The density of GaBAs2 (R3m) should come to 5.397 g/cm³, within 0.010 g/cm³. Runs with PBE+D4 in CP2K search for the biaxial strain in the (0001) plane that gives it. Settings are limited to -2.25, -1.5, -0.75 and 0 %.

Starting at 0 % gives 5.266 g/cm³. The current result is too low. This points to -0.75 %, because stretching a crystal usually lowers its density, and the run at -0.75 % gives 5.332 g/cm³. From the last two runs, a straight line points to about -1.49 %. Running at the nearest setting, -1.5 %, gives 5.401 g/cm³. This meets the target of 5.397 g/cm³ within tolerance, and no further runs are needed.